## Finding the strain along [111] under uniaxial stress that gives V3Ge (Pm-3n) a chosen density of states near the Fermi level

In this part I wanted to find out at which strain along [111] under uniaxial stress the density of states near the Fermi level of V3Ge (Pm-3n) reaches 1.43 states/eV per atom, within 0.01 states/eV per atom. To answer this I ran calculations with PBEsol in GPAW 26.7.0. I could only run the calculations at 0, +1, +2 and +3 %.

For a starting point I chose 0 %. This gave 1.54 states/eV per atom. The starting setting was already at the limit of the range, and the value was too high, so only one direction was left to search. The run with +1 % gave 1.53 states/eV per atom. The value was getting closer but had not reached the target yet. I therefore tried +3 %, a bit further on, which gave 1.42 states/eV per atom. That is close enough to the target of 1.43 states/eV per atom, and the search ended after three runs. Between the runs, the value should pass exactly 1.43 states/eV per atom at about +2.82 %, according to an interpolation.